Which strain along [001] under uniaxial stress gives LuBi (rock salt) a Fermi velocity of 7.676 ×10⁵ m/s, within 0.006 ×10⁵ m/s? To find out, we ran PBEsol calculations in VASP at several settings. We were able to run the calculations at -1.5, -1, -0.5 and 0 %, and at no other settings.

The initial setting is 0 %, and it gives 7.631 ×10⁵ m/s.

Since the value from the first run is too low and that run already used the end of the range, every remaining candidate lies on one side. The next candidate, -1 %, gives 7.715 ×10⁵ m/s.

Based on a linear estimate through the last two runs, the target should lie at about -0.54 %. At -0.5 %, the nearest available setting, the result is 7.673 ×10⁵ m/s.

This is within the tolerance, and the search ends with three runs in total.

The table below lists all runs described above, in the order in which they were made.

| strain (%) | mean Fermi velocity (×10⁵ m/s) |
|---|---|
| 0 | 7.631 |
| -1 | 7.715 |
| -0.5 | 7.673 |